The goal was to identify which of 13 crystals that contain germanium has an effective hole mass of 1.6 mₑ to within 0.1 mₑ. For this purpose, the effective hole mass was calculated with r2SCAN in VASP, one candidate after another.

The following table gives, for each candidate, the band gap known from earlier calculations.

| candidate | structure | band gap (eV) |
|---|---|---|
| In4GeP2Te | I-42m | 0.30 |
| CaGe6N8 | Imm2 | 3.43 |
| Si4Ge5Sn | Imm2 | 0.46 |
| Si8GeSn3 | C2 | 0.49 |
| TlGeI3 | cubic perovskite | 0.34 |
| MgCdWGeO6 | R3 | 1.87 |
| MgGeN2 | R-3m | 3.03 |
| TiGe3O8 | C2/m | 2.23 |
| MnGeO3 | R-3 | 2.01 |
| TiPdGe | half-Heusler | 0.75 |
| Si3Ge2CN8 | Pm | 1.89 |
| Ge3Sn3N8 | C2 | 0.98 |
| CdCu2GeS4 | P1 | 0.59 |

Earlier results for crystals that contain germanium link a larger band gap to a larger effective hole mass in most cases, and this tendency served as a guide in choosing among them. We began with TiPdGe, for which the calculation yields 0.8 mₑ. This is below the target, so we turned to a crystal with a larger band gap, namely MgCdWGeO6 (1.87 eV), which gives 1.9 mₑ. This is above the target, so we turned to a crystal with a smaller band gap, namely Ge3Sn3N8 (0.98 eV), which gives 1.5 mₑ. This candidate is accordingly the crystal in question, which brought the search to an end.